**Matching a set ionisation energy within films with (100) faces**

Candidates: 13 films with (100) faces. Target: an ionisation energy of 8.9 eV, within 0.2 eV. Method r2SCAN, code unnamed, one candidate per run.

Previously calculated band gap for each candidate:

| candidate | crystal structure | film | band gap (eV) |
|---|---|---|---|
| MgAg2GeTe4(100) | I-42m | 9.5 Å | 0.519 |
| ZnCd2Se2S(100) | I-4m2 | 8.4 Å | 1.938 |
| Ag2S3(100) | Fdd2 | 6.0 Å | 1.103 |
| GeO2(100) | rutile | 4.4 Å | 3.371 |
| Sc5AlN6(100) | C2/m | 13.2 Å | 0.498 |
| Si3Ge(100) | C2 | 10.1 Å, H-capped | 0.583 |
| ZrO2(100) | Pca2_1 | 10.5 Å | 4.005 |
| BeCdSn2P4(100) | I-4 | 11.3 Å | 1.108 |
| ThSeO(100) | P4/nmm | 8.0 Å | 2.164 |
| Mg2ZnCdSe4(100) | I-42m | 8.9 Å | 0.616 |
| YScInN3(100) | Imm2 | 10.0 Å | 0.209 |
| Cd3SeS2(100) | Imm2 | 6.3 Å | 2.059 |
| InHO2(100) | Pmn2_1 | 11.7 Å | 2.161 |

Earlier results for films with (100) faces show that those with a larger band gap mostly have a higher ionisation energy. This guides the choice.

Run 1 is MgAg2GeTe4(100). Its ionisation energy is 5.4 eV.

The result falls short of the target. Next is a crystal with a larger band gap, GeO2(100) (3.371 eV), which gives 9.0 eV.

The target value 8.9 eV is met by this crystal, and the search stops.